# Finding a crystal with a set Young's modulus among crystals that contain aluminium

This brief looks among 10 crystals that contain aluminium for one with a Young's modulus of 91 GPa, with a tolerance of 3 GPa. Runs use PET-OMAD-S in UPET 0.3.1, one candidate at a time. Known formation energies from earlier calculations, one per candidate:

| candidate | structure | formation energy (eV/atom) |
|---|---|---|
| Al4As3P | R3m | -0.460 |
| AlAs | zinc blende | -0.431 |
| Al2Ga3InN6 | R3 | -0.786 |
| ScAlPd2 | Heusler | -0.955 |
| AlGaAg2Te4 | I-4 | -0.246 |
| Al2InBSb4 | P3m1 | 0.181 |
| TiAlCuIr | F-43m | -0.656 |
| Al5SbAs3P | Cm | -0.378 |
| TiAl3WSn | Fdd2 | 0.063 |
| Al3Ga2SbAs4 | R3m | -0.298 |

Among crystals that contain aluminium, a higher formation energy has mostly gone with a lower Young's modulus in earlier results. This guides which candidate I try next.

Starting with Al4As3P, I obtain 95 GPa.

Too high. I pick AlAs, with a higher formation energy of -0.431 eV/atom, and get 93 GPa.

This is the crystal I was looking for, so the search ends here.